Which of the single layers reaches the wanted electron affinity

Among 11 single layers, the one with an electron affinity of 3.2 eV, within 0.1 eV, was sought by calculating one candidate after another with PW91 in GPAW. The calculations start from structures that had already been relaxed with PBE. Known from earlier work, the band gap of each candidate appears in the table below.

```
candidate,band gap (eV)
MgMnCl4,1.98
GaInTe2,1.27
MgCdCl4,4.10
Ge2BrN,0.74
GeBiSbTe4,0.89
TaReS4,1.11
SnO,3.05
Bi3SbTe6,0.81
SnBiSbTe4,0.69
GeO,2.02
GeTe,0.94
```

Among single layers, a larger band gap has mostly gone along with a smaller electron affinity in earlier results, which served as a guide in this search.

The search begins with SnBiSbTe4, which gives an electron affinity of 4.5 eV. Being too high, the result leads to SnO, a candidate with a larger band gap of 3.05 eV. Its calculation gives 2.1 eV. Drawing a straight line through the last two points gives a band gap of roughly 1.97 eV for the target, and the nearest remaining candidate, MgMnCl4 (1.98 eV), yields 4.4 eV. To bring the value down, the search moves to a larger band gap and takes GeO (2.02 eV), which gives 3.2 eV. The value is close enough to 3.2 eV to identify this crystal as the one sought, after four runs.